Target: bulk modulus of Fe (bcc) equal to 226.10 GPa ± 2.00 GPa, varying the share of Fe replaced by Mn. Method: PBEsol, run in the unnamed code. Runs can be performed at 0, 25, 50 and 100 %, and at no other setting.

Run 1: at 25 %, result 240.49 GPa. Since the result lies above the target and one run fixes no direction, a further run is made at 50 %. It yields 258.28 GPa. Assuming a straight line through the last two results, the target lies near 5 %. The run is made at the closest available setting, 0 %, and gives 225.56 GPa. With this result the target of 226.10 GPa is reached within the tolerance, and the search stops.